# A search over crystals that contain oxygen for a given transverse speed of sound

We want to find, among 11 crystals that contain oxygen, one with a transverse speed of sound of 2.1 km/s, give or take 0.1 km/s. I calculate the transverse speed of sound with SevenNet-l3i5 in SevenNet 0.13.0 for one candidate after the other.

The mean atomic mass of each candidate is already known and is listed below.

| candidate | structure | mean atomic mass (u) |
|---|---|---|
| Rb3KTa4O12 | Cm | 60.56 |
| Ba2TiRuO6 | P4/mmm | 51.96 |
| CdCoO3 | C2/c | 43.87 |
| BaLaRu2O6 | Fm-3m | 57.44 |
| ZnCdO2 | P-4m2 | 52.45 |
| Ba3Zr2SnO9 | Cmmm | 57.14 |
| TiSiO4 | Pmn2_1 | 23.32 |
| ScAlIn2O6 | R3 | 39.76 |
| MgCdSn2O6 | R3 | 47.01 |
| MgAl2O4 | spinel | 20.32 |
| ScAlO3 | cubic perovskite | 23.99 |

Among crystals that contain oxygen, a higher mean atomic mass has mostly gone with a lower transverse speed of sound in earlier results. That helped decide which candidate to try.

1. I started with Ba2TiRuO6, which gave 3.6 km/s.
2. That is too high, so the next candidate has a higher mean atomic mass: BaLaRu2O6, with 57.44 u. It gave 2.8 km/s.
3. Too high, so the search moved to a higher mean atomic mass. The next candidate, Rb3KTa4O12 with 60.56 u, gave 2.1 km/s.

Since that is close enough to 2.1 km/s, this crystal is the one the search was meant to find, and the search ends after three runs.